**Matching a required work function within a set of films that contain germanium**

I ask which of 12 films that contain germanium has a work function of 4.068 eV, within 0.030 eV, and calculate the work function one candidate at a time with PBE in GPAW. The mean nearest-neighbour distance of each candidate is known from earlier calculations and is listed in the table below.

| candidate | crystal structure | film | mean nearest-neighbour distance (Å) |
|---|---|---|---|
| Ti4GaSi2Ge(010) | – | 10 Å, Ge at the surface | 2.5335 |
| Ti2SiGe3(100) | C2 | 4.3 Å | 2.5773 |
| NiPd2IrGe2(001) | P-4m2 | 19.3 Å | 2.4830 |
| NiPdSiGe(100) | Pmn2_1 | 6.8 Å | 2.3436 |
| ZrPtGe2(100) | Pmn2_1 | 8.2 Å | 2.6187 |
| CaGa2GeTe(11-20) | P6_3mc | 6.4 Å | 2.6682 |
| CoNiSiGe(010) | Pmc2_1 | 5.9 Å | 2.2679 |
| PdPtGe2(100) | Pmn2_1 | 7.4 Å | 2.4938 |
| MgMnGe(100) | P4/nmm | 3.9 Å | 2.5413 |
| VWSi2Ge2(010) | Cmmm | 8.0 Å | 2.5540 |
| GePb(110) | zinc blende | 9.1 Å | 2.7767 |
| BaScSiGe(010) | – | 8 Å, Ge at the surface | 2.7531 |

In earlier results for films that contain germanium, candidates with a larger mean nearest-neighbour distance mostly showed a smaller work function. I choose the next candidate accordingly.

A first calculation for NiPdSiGe(100) yields 4.479 eV. Too high. A crystal with a larger mean nearest-neighbour distance comes next, namely NiPd2IrGe2(001) at 2.4830 Å, which gives 4.677 eV. Contrary to the rule of thumb, NiPd2IrGe2(001) lies further from the target, which shows that the mean nearest-neighbour distance alone does not decide the outcome. Since the value is too high, the next candidate should have a larger mean nearest-neighbour distance. I take BaScSiGe(010) (2.7531 Å), which yields 3.316 eV. A linear estimate from the last two points gives a mean nearest-neighbour distance of about 2.6039 Å. I therefore calculate ZrPtGe2(100), with 2.6187 Å the closest remaining, and get 4.089 eV. This crystal matches the target of 4.068 eV within the tolerance, so it is the one I was looking for. The search took four runs.